The task is to find, among 10 crystals of space group I-4, one whose maximum zone-centre phonon frequency without LO shift is 203.2 cm⁻¹, within 30.0 cm⁻¹. Candidates are calculated one after another with r2SCAN in VASP. Earlier calculations give the following values of mean nearest-neighbour distance for the candidates:

<table>
<tr><th>candidate</th><th>mean nearest-neighbour distance (Å)</th></tr>
<tr><td>AlPO4</td><td>1.559</td></tr>
<tr><td>In2HgSe4</td><td>2.621</td></tr>
<tr><td>GaAsS4</td><td>2.198</td></tr>
<tr><td>Mg2VGaP4</td><td>2.347</td></tr>
<tr><td>Si9Sn</td><td>2.377</td></tr>
<tr><td>AlAsS4</td><td>2.195</td></tr>
<tr><td>BPO4</td><td>1.474</td></tr>
<tr><td>BeTeO4</td><td>1.657</td></tr>
<tr><td>InAsS4</td><td>2.228</td></tr>
<tr><td>GaInAg2S4</td><td>2.379</td></tr>
</table>

The choice is guided by earlier results for crystals of space group I-4, where a larger mean nearest-neighbour distance mostly went along with a lower maximum zone-centre phonon frequency without LO shift. Candidate one: GaInAg2S4. Result: 342.4 cm⁻¹. That result is too high, so a crystal with a larger mean nearest-neighbour distance comes next: In2HgSe4, whose mean nearest-neighbour distance is 2.621 Å. It gives 214.4 cm⁻¹. The value is within the tolerance, so the search ends with this crystal after two runs.